A screen of crystals of three elements by elastic constant C11

The runs below search 9 crystals of three elements for one whose elastic constant C11 is 47 GPa, allowing 10 GPa either way. Each run covers one candidate and uses LDA in the unnamed plane-wave code.

For each candidate, the volume per atom is already known from previous calculations. These values are listed below.

| candidate | structure | volume per atom (Å³) |
|---|---|---|
| ZrPI | P3m1 | 25.468 |
| Li8SnO6 | P6_3cm | 9.346 |
| K2PdC2 | P-3m1 | 22.096 |
| Cs2PdC2 | P-3m1 | 26.843 |
| GaNiAs | half-Heusler | 14.713 |
| ScAlO3 | P6_3/mmc | 10.023 |
| In4SbAs3 | P-43m | 28.860 |
| AlRu2Mo | Heusler | 13.608 |
| YAl3N4 | Pm-3m | 10.079 |

Among crystals of three elements, earlier results suggest that the elastic constant C11 mostly falls as the volume per atom rises. The search uses this to choose the next candidate. For the first candidate, Li8SnO6, the calculation gives 138 GPa. To bring the result down, the search picks a crystal with a larger volume per atom: GaNiAs (14.713 Å³). It gives 173 GPa. The result for GaNiAs moved away from the target, against the rule of thumb. So the volume per atom is not all that counts, and the search continues. To bring the result down, the search picks a crystal with a larger volume per atom: K2PdC2 (22.096 Å³). It gives 44 GPa. With this result the search is complete. It took three runs in total.